## Identification of a crystal with a target longitudinal speed of sound among crystals of space group Pmn2_1

Which of 12 crystals of space group Pmn2_1 has a longitudinal speed of sound of 2.57 km/s, within 0.20 km/s, was determined by calculating the longitudinal speed of sound of the candidates one by one with PBEsol in the unnamed code.

Values of the mean nearest-neighbour distance are available from earlier calculations for all candidates and are collected in the following table.

```
candidate	mean nearest-neighbour distance (Å)
RuTeSe	2.50
CaPbH4	2.28
HfSiO4	1.86
OsTeSe	2.51
ZnBi2O6	2.08
VSnO4	1.93
B2PN	1.67
ZrHfN	2.23
NbVO4	1.92
CsRbPb2Cl6	2.93
MgBi2O6	2.09
VWC	2.03
```

Candidates were selected with the help of earlier results for crystals of space group Pmn2_1, which show that a larger mean nearest-neighbour distance mostly coincides with a lower longitudinal speed of sound.

Initially, ZnBi2O6 was calculated, and its longitudinal speed of sound was found to be 4.27 km/s. The value being above the target, the next candidate was ZrHfN, which has a larger mean nearest-neighbour distance (2.23 Å). It gave 5.59 km/s. With ZrHfN, the result departed from the target despite the rule of thumb, so the mean nearest-neighbour distance is evidently not decisive on its own. The search was then continued. Since the value exceeded the target, OsTeSe, with a larger mean nearest-neighbour distance of 2.51 Å, was calculated next, yielding 4.93 km/s. A crystal with a larger mean nearest-neighbour distance was required, since the result was too high. For CsRbPb2Cl6, with 2.93 Å, the calculation yielded 2.49 km/s. With this value, the crystal sought was found, and no further candidates were examined.